Selecting a crystal by electron affinity among films with (010) faces

Question: which of the 12 films with (010) faces has an electron affinity of 4.40 eV, within 0.08 eV? The electron affinity is calculated with HSE06@PBE in GPAW 26.7.0, one candidate at a time. Structural relaxation was done separately, with PBEsol. Earlier calculations give the following values of band gap for the candidates.

| candidate | crystal structure | film | band gap (eV) |
|---|---|---|---|
| K3S2Cl3O7(010) | – | 8 Å, S at the surface | 4.7 |
| AlGaPN(010) | Cm | 3.5 Å | 3.6 |
| MgZn3O4(010) | Cm | 4.9 Å | 3.6 |
| AlB3PN3(010) | Cm | 7.0 Å | 2.1 |
| ZrGeO4(010) | Cmmm | 13.4 Å | 3.1 |
| GaIn2AsP2(010) | Imm2 | 18.4 Å | 1.5 |
| LiC(010) | Immm | 7.2 Å | 3.9 |
| GaAlN2(010) | Cm | 4.7 Å | 2.9 |
| RbBSe3(010) | P2_1/c | 6.1 Å | 2.8 |
| MgCd2HgSe4(010) | Cm | 6.4 Å | 2.3 |
| NaLiSb2Se4(010) | Cm | 14.3 Å | 0.6 |
| Ge3TeSeS(010) | Cm | 4.0 Å | 1.4 |

The choice is guided by earlier results for films with (010) faces, in which those with a larger band gap mostly have a smaller electron affinity.

The first candidate is Ge3TeSeS(010). Its electron affinity: 3.68 eV. Too low, so a crystal with a smaller band gap is next: NaLiSb2Se4(010), with band gap 0.6 eV. It gives 4.35 eV. The result matches the target 4.40 eV, so this is the crystal looked for. The search stops after two runs.